Among 11 crystals that contain gallium, one with a band gap of 2.78 eV, within 0.10 eV, was sought. Each candidate was calculated in turn with PBEsol+SOC in GPAW. Relaxation of the structures had been done with PBE, ahead of the calculations listed here. The table below lists the known mean atomic mass of each candidate.

```
candidate           mean atomic mass (u)
AlGaIn2As4 (P-4m2)                 78.25
GaBSb2 (R3m)                       81.01
Ga2AsP (R3m)                       61.34
Ga3Pt2 (P-3m1)                    119.87
AlGa2B3N6 (P3m1)                   23.57
GaAlN2 (P3m1)                      31.18
KGaF4 (I-4m2)                      30.80
Ta3Ga (Pm-3n)                     153.14
GaN (zinc blende)                  41.87
Al2GaInP4 (P-42m)                  45.30
YGa5Co (P4/mmm)                    70.92
```

Earlier results for crystals that contain gallium showed that those with a higher mean atomic mass mostly had a smaller band gap. This guided the choice of candidates.

The calculation for Al2GaInP4, taken first, gave 1.36 eV. Being too low, the result pointed to a lower mean atomic mass. AlGa2B3N6 (23.57 u) was calculated next and gave 2.69 eV. That result was within the tolerance, and the search among the crystals ended with this one.